Runs with rigid-ion Morse in LAMMPS 22 Jul 2025 are to find the biaxial strain in the (001) plane at which the density of NiO (rock salt) is 6.866 g/cm³, within 0.020 g/cm³. Only -2.4, -1.2, 0, +1.2 and +2.4 % are available as settings.

Start at 0 %, giving 6.746 g/cm³. Because stretching a crystal usually lowers its density and the current value is too low, -1.2 % is tried next. It gives 6.853 g/cm³. That meets the target of 6.866 g/cm³ within tolerance after two runs. Search complete.